The question considered here is the thickness of a film with (11-20) faces at which MgBe2As2 (P-3m1) attains a band gap of 1.501 eV, with a tolerance of 0.060 eV. Calculations with r2SCAN, carried out in VASP 6.6.1, are used to answer it. Calculations are available only at 3.8, 7.5, 11.3 and 15.1 Å.

Starting at 15.1 Å, the calculation gives 1.048 eV.

A value that is too low at the very edge of the range leaves only one direction open. Accordingly, 7.5 Å is tried next, with a result of 1.525 eV. The value is thus close enough to the target of 1.501 eV, and the search concludes.